We want to find the biaxial strain in the (10-10) plane at which Mg3As2 (P-3m1) has a volume per atom of 20.86 Å³, give or take 0.05 Å³. To get there we run PBE+D3(BJ) calculations in CP2K. The list of possible settings is short: -2, -1, 0, +1 and +2 %. Nothing outside that list can be run.

The first run is at 0 %, and it gives 21.08 Å³. The result is too high. It helps to recall that stretching a crystal usually gives it more volume. Following that, we try -1 %, which gives 20.85 Å³. That is within the tolerance, and the search stops after two runs.